**Looking through crystals that contain lead for the right minimum direct gap**

The task is to find which of 11 crystals that contain lead has a minimum direct gap of 2.464 eV, within 0.080 eV. We shall calculate the minimum direct gap with PBE in GPAW 26.7.0, taking one candidate after another.

From earlier calculations we already know the mean nearest-neighbour distance of each candidate:

| candidate | structure | mean nearest-neighbour distance (Å) |
|---|---|---|
| CdPbTeSe | Pmm2 | 2.821 |
| SnPb2SeS2 | P3m1 | 2.966 |
| HfTiPb2O6 | Imm2 | 2.050 |
| ZrSn2PbO6 | P4/mmm | 2.258 |
| BaSn2PbO6 | Pmm2 | 2.200 |
| SnPbO2 | R3m | 2.227 |
| MgZn5Pb2Te8 | P3m1 | 2.746 |
| ScTaPb2O6 | Amm2 | 2.055 |
| CaPb2TeO6 | Fm-3m | 2.168 |
| MoSnPbO6 | P312 | 2.027 |
| CdPb2SeS2 | P3m1 | 2.899 |

Earlier results for crystals that contain lead show that those with a larger mean nearest-neighbour distance mostly have a smaller minimum direct gap. We use this to guide our choice.

Our first calculation is for CdPb2SeS2, and it gives 0.668 eV.

The result is below the target, so the next candidate should have a smaller mean nearest-neighbour distance. We choose CaPb2TeO6, with 2.168 Å, and get 2.455 eV.

That falls within the tolerance, so the search among the crystals is complete.